I wanted to find which of 8 films with (11-20) faces has an electron affinity of 3.5 eV, within 0.1 eV, calculating the electron affinity for one candidate at a time with PW91 in VASP. I took the structures from an earlier relaxation at the PBEsol level.

For each candidate, the band gap from earlier calculations is as follows.

| candidate | crystal structure | film | band gap (eV) |
|---|---|---|---|
| SiGe3(11-20) | P3m1 | 9.9 Å, H-capped | 1.1 |
| AgInTe2(11-20) | R3m | 4.4 Å | 0.8 |
| MgZnTe2(11-20) | R3m | 4.4 Å | 2.6 |
| SnPb4TeSe4(11-20) | R3m | 6.5 Å | 0.4 |
| SnPbTeS(11-20) | R3m | 8.6 Å | 0.8 |
| Si3Ge(11-20) | R3m | 7.8 Å, H-capped | 1.2 |
| AlGa4Sb5(11-20) | R3m | 8.7 Å | 0.6 |
| Al2CS(11-20) | R3m | 6.9 Å | 1.1 |

Earlier results for films with (11-20) faces show that those with a larger band gap mostly have a smaller electron affinity. I use this to guide the choice. I began with SnPbTeS(11-20), whose electron affinity I calculated as 3.7 eV. To bring the value down, I picked Si3Ge(11-20), with a larger band gap (1.2 eV), and got 3.5 eV. With this result inside the tolerance, I have found the crystal, after two runs.